### Which value of the pressure gives CaY2CrO6 (R-3) the required density

We want the pressure that brings the density of CaY2CrO6 (R-3) to 5.33 g/cm³, with a tolerance of 0.02 g/cm³. To find it, we run calculations with PBEsol in SIESTA at several settings. Keep in mind that results can be obtained for 0, 4, 8 and 12 GPa only, so those are the settings we can check.

At 8 GPa, the first calculation gives 5.20 g/cm³. With the result too low, we use a piece of physics: pressure raises the density. That puts the next setting at 12 GPa, and the calculation gives 5.32 g/cm³. We are within the tolerance now, and the search stops.